For FeC5O5 (C2/c), we seek the pressure at which the band gap equals 5.716 eV within 0.008 eV, using r2SCAN0 calculations in VASP 6.6.1. Structural relaxation was done beforehand, with HSE06+D3. For reference, the available settings are 0, 1, 2 and 3 GPa, and no others.

The search starts at 0 GPa, with a result of 5.842 eV. A value above the target at the outermost setting leaves settings on one side only. The next, 2 GPa, yields 5.716 eV. With this, the target of 5.716 eV is reached within the tolerance, and no further runs are needed.